Search for WTeS (P-3m1): at what number of layers is the band gap equal to 0.452 eV, within 0.050 eV? Each run is a PBE calculation in CP2K. Relaxation of the structures was done earlier, with PBE+D3(BJ). Runs are available only at 1, 2, 3 and 5 layers.

Starting at 3 layers gives 0.293 eV.

The value is below the target. With one run the direction is not known, so the second run is at 1 layer. Result: 1.305 eV.

The target lies between the results at 1 layer and 3 layers. So the next run is at 2 layers, between them. It gives 0.454 eV.

That is close enough to 0.452 eV. Search done after three runs.